### Finding the biaxial strain in its plane at which MoTe2 (single layer) reaches a target ionisation energy

Target: an ionisation energy of 4.937 eV (tolerance 0.008 eV) for MoTe2 (single layer), to be reached by adjusting the biaxial strain in its plane. Method PBE, code unnamed. The available settings are 0, +1.5, +3 and +6 %, and runs at any other setting are not possible.

Run 1, at +3 %: 5.013 eV. Too high. To find the direction, a second run follows at 0 %, giving 4.869 eV. A straight line through the last two runs reaches the target at about +1.4 %. The nearest available setting is +1.5 %, which gives 4.939 eV. This matches the target within tolerance. Three runs in total.